The aim is to find, among 11 crystals that contain barium, one with a band gap of 1.058 eV (tolerance 0.100 eV). Each candidate is calculated in turn with PBE in CP2K. Relaxation of the structures was done earlier with PBEsol.

The known mean atomic mass of each candidate:

| candidate | structure | mean atomic mass (u) |
|---|---|---|
| BaTi2PbO6 | Amm2 | 53.6 |
| Ba2NbFeO6 | P4/mmm | 51.9 |
| BaSrHgAs2 | P3m1 | 115.1 |
| Ba2ReWO6 | Fm-3m | 74.1 |
| BaSrHfTiO6 | Pmm2 | 54.7 |
| BaHfSe2 | R3m | 118.4 |
| BaMgHfTiO6 | F-43m | 48.4 |
| Ba3TiSn2O9 | P-3m1 | 56.1 |
| BaSr3HF7 | Amm2 | 44.5 |
| BaSn2PbO6 | Amm2 | 67.8 |
| BaMgIrO4 | I4mm | 59.7 |

The choice is guided by earlier results for crystals that contain barium: where the mean atomic mass is higher, the band gap is mostly smaller.

First up is BaTi2PbO6: 2.214 eV. Above the target, hence Ba2ReWO6 next, whose mean atomic mass of 74.1 u is higher. Result: 0.000 eV. The last two results, joined by a straight line, suggest a mean atomic mass of roughly 64.3 u. The remaining candidate nearest to it, BaSn2PbO6 at 67.8 u, yields 1.057 eV. The target, 1.058 eV, is met within tolerance, so the search ends with this crystal after three runs.